The aim was to find the pressure that brings the lattice parameter a of Ta3AlCo8 (C2/m) to 8.797 Å, within a tolerance of 0.003 Å, on the basis of PET-OMat-S calculations carried out in UPET. Runs can be carried out only at 0, 1.5, 3 and 4.5 GPa, with no intermediate settings.

A first calculation at 3 GPa gives a value of 8.779 Å. It is known that pressure usually shortens the lattice parameters. As the value reached so far is too low, the search moves to the side this points to, where 1.5 GPa gives 8.798 Å.

The result lies close enough to 8.797 Å to fall within the tolerance, and no further runs are needed. An exact value of 8.797 Å would correspond, by interpolation, to about 1.58 GPa.